# Matching a target effective electron mass within a set of crystals that contain sulfur

This search asks which of 10 crystals that contain sulfur reaches an effective electron mass of 0.47 mₑ, with a tolerance of 0.04 mₑ. The calculations use PBEsol in the unnamed plane-wave code and treat the candidates one by one.

Before we start, it helps to look at what earlier calculations tell us. The following table gives the minimum direct gap for each candidate.

| candidate | minimum direct gap (eV) |
|---|---|
| Ag2SeC2SN2 (Pm) | 2.274 |
| AlGaAg2S4 (I-4) | 1.372 |
| CsAgMoS4 (F-43m) | 1.810 |
| KInS2 (I4/mcm) | 2.184 |
| LiCSN (R3m) | 4.802 |
| Pb6SeS5 (P-6m2) | 1.173 |
| MgAu2SiSe3S (Cm) | 0.380 |
| AlPSe2S2 (C2) | 1.605 |
| HfSnS4 (Cm) | 0.564 |
| Na2BeSnS4 (I-4) | 2.293 |

Earlier results for crystals that contain sulfur show that those with a larger minimum direct gap mostly have a larger effective electron mass as well, and we can use this to guide our choice.

1. To get started, we calculate CsAgMoS4 and obtain 1.35 mₑ.
2. The result is too high. Following our rule, we turn to MgAu2SiSe3S, which has a smaller minimum direct gap of 0.380 eV, and obtain 0.12 mₑ.
3. From a linear estimate based on the last two results, the target lies at a minimum direct gap of about 0.787 eV. Among those left, HfSnS4 is nearest (0.564 eV) and gives 0.47 mₑ.

This crystal therefore meets the target of 0.47 mₑ within the tolerance, and the search stops after three runs.